This section traces a search for the biaxial strain in the (0001) plane at which the mean nearest-neighbour distance of NbMoSe2S2 (P-6m2) equals 2.5188 Å, within 0.0020 Å, based on rev-vdW-DF2 calculations performed in VASP. Calculations are available only at the following settings: -3, -1.5, 0, +1.5 and +3 %.

At -1.5 %, the initial run returns 2.4977 Å.
The current value is too low, and the physics offers a clear guide here: stretching a crystal usually moves its atoms apart. Following this, the search turns to +1.5 %, where the value is 2.5183 Å.
With 2.5183 Å at +1.5 %, the target is met, and the search is complete after two runs.